We want to find, among 14 crystals that contain cobalt, a crystal with a transverse speed of sound of 3.24 km/s, allowing 0.04 km/s either way. The transverse speed of sound is calculated for one candidate after another with MACE-MPA-0 in MACE.

Before we start, it helps to look at the volume per atom of each candidate, which is known from earlier calculations.

```
candidate    structure  volume per atom (Å³)
Co2Ni4PdPt        Pmmm                12.245
TaCo2Ag         P4/mmm                13.658
Al2FeCo4W         R-3m                12.118
TiCo2Ir         P4/mmm                12.729
Co2NiCu         P4/mmm                11.225
Fe4Co3Ni          Cmmm                11.684
FeCoB2              Cc                 7.749
Co3Pd             C2/m                12.213
CoPtSi4           R-3m                14.617
Ta4Co2WMo       P4/mmm                15.618
MnCoNiRu          Pmmm                12.058
Co3Pd2MoSi3       Amm2                12.386
In3CoNi2          Cmmm                17.574
Al3CoNiCu           Pm                12.175
```

For crystals that contain cobalt, earlier results suggest that a larger volume per atom usually goes with a lower transverse speed of sound. This helps us decide which candidate to try.

1. We start with CoPtSi4. The calculation gives 2.49 km/s.
2. Too low. The next candidate should have a smaller volume per atom, so we take Fe4Co3Ni, at 11.684 Å³, and get 3.28 km/s.

This lies within the tolerance, so the search ends with this crystal.